# Adjustment of strain along [0001] under uniaxial stress to reach the required mean nearest-neighbour distance of SiC (P3m1)

Target: a mean nearest-neighbour distance of 1.893 Å for SiC (P3m1), tolerance 0.001 Å. Variable: strain along [0001] under uniaxial stress. Calculations: PBEsol in VASP 6.6.1. The set of permitted settings is 0, +1.5, +3 and +4.5 %. Runs outside this set are not possible.

A first calculation at 0 % returns 1.886 Å. Status: too low. Because stretching a crystal usually moves its atoms apart, the search moves to +3 %, which yields 1.893 Å. This is within tolerance of the target, and the search ends.